The biaxial strain in the (11-20) plane is sought at which the in-plane stress of ZrHfN2 (P-6m2) comes to 15.711 GPa, to within 2.000 GPa. Runs use PBE with VASP. The answer is limited to the computed settings, which are -3, -1.5, +1.5 and +3 %.

At −1.5 %, the starting point, the result is −8.858 GPa. The value so far is too low. Since more stretching needs more tensile stress, the next run uses +3 %, which gives 14.616 GPa. This satisfies the tolerance. No more settings are tried.